Which of 13 crystals of space group P4/mmm has a maximum zone-centre phonon frequency without LO shift of 717.1 cm⁻¹, within 20.0 cm⁻¹? To find out, I calculated the maximum zone-centre phonon frequency without LO shift with MACE-MPA-0+D3(BJ) in MACE for one candidate after another. From earlier calculations I already have the volume per atom of every candidate. They are listed here:

| candidate | volume per atom (Å³) |
|---|---|
| K2CaH2Br2 | 27.4 |
| BaZrAl2O6 | 10.6 |
| Na2TaNbO6 | 12.6 |
| KScHf2O6 | 13.3 |
| BaCaSn2O6 | 13.8 |
| TiPbTeO2 | 18.0 |
| Ba3Hf2SnO9 | 14.5 |
| ZrHfPb2O6 | 14.4 |
| LuAl2BiO6 | 10.2 |
| Ti2SnPb3O9 | 12.8 |
| TiPbSO2 | 15.2 |
| TiPbSeO2 | 16.2 |
| CsPbBr2Cl | 40.1 |

I chose candidates using a trend from earlier results for crystals of space group P4/mmm. Within this group, a larger volume per atom is mostly accompanied by a lower maximum zone-centre phonon frequency without LO shift.

The search began with TiPbSeO2, which gave a maximum zone-centre phonon frequency without LO shift of 346.2 cm⁻¹. That is too low, so I moved to a crystal with a smaller volume per atom: LuAl2BiO6, at 10.2 Å³. It gave 788.8 cm⁻¹. A straight line through the last two results puts the target at a volume per atom of about 11.2 Å³. Of the candidates left, BaZrAl2O6 comes nearest with 10.6 Å³, and it gave 851.0 cm⁻¹. Against the rule of thumb, BaZrAl2O6 took the value further from the target. The volume per atom evidently does not decide everything, but I continued the search. To bring the value down, I turned to a crystal with a larger volume per atom. That was ZrHfPb2O6, at 14.4 Å³, which gave 759.4 cm⁻¹. A linear estimate from the last two results points to a volume per atom of about 16.2 Å³. Among those left, TiPbSO2 with 15.2 Å³ comes closest, and its result was 358.8 cm⁻¹. The value lies below the target, so I went on to Ba3Hf2SnO9, whose volume per atom is smaller (14.5 Å³). It gave 725.7 cm⁻¹. Since this result is within the tolerance, I stopped here. This is the crystal the search was for.